The question addressed here is which of 14 crystals that contain silicon has an effective hole mass of 1.12 mₑ, within 0.05 mₑ. The effective hole mass is calculated with GLLB-SC in GPAW for one candidate at a time. The calculations start from crystal structures that had already been relaxed with PBEsol.

As a starting point, the table below collects the minimum direct gap of each candidate, as obtained in earlier calculations.

| candidate | structure | minimum direct gap (eV) |
|---|---|---|
| Mg2SiSnN4 | I-4 | 4.205 |
| Si3GeO8 | P2/m | 6.371 |
| Zr3Si3N8 | R-3m | 3.136 |
| Si3GeO8 | Cmmm | 6.416 |
| HfSiGe2O8 | Cmmm | 4.488 |
| HfPtSi | half-Heusler | 2.622 |
| Si4SnC5 | I-4 | 3.352 |
| Si5SnC6 | P3m1 | 3.214 |
| Si5SnC6 | Cm | 2.194 |
| SiGeSn2O8 | Immm | 3.539 |
| Si3Ge3Sn2 | Cm | 0.445 |
| NaSi | C2/c | 2.593 |
| Si4GeC5 | I-4 | 3.201 |
| Si4PbC5 | I-4 | 3.716 |

Previous results for crystals that contain silicon suggest a common trend: where the minimum direct gap is larger, the effective hole mass is mostly larger as well, and the search draws on this.

The first candidate is Si4PbC5, and its effective hole mass is calculated to be 0.54 mₑ. With the value too low, the next choice is HfSiGe2O8, which has a larger minimum direct gap of 4.488 eV and gives 2.07 mₑ. Drawing a straight line through the two most recent results places the target near a minimum direct gap of 4.009 eV, so Mg2SiSnN4, the closest of those left at 4.205 eV, is calculated next and yields 1.11 mₑ. It follows that this is the crystal being looked for, found after three runs.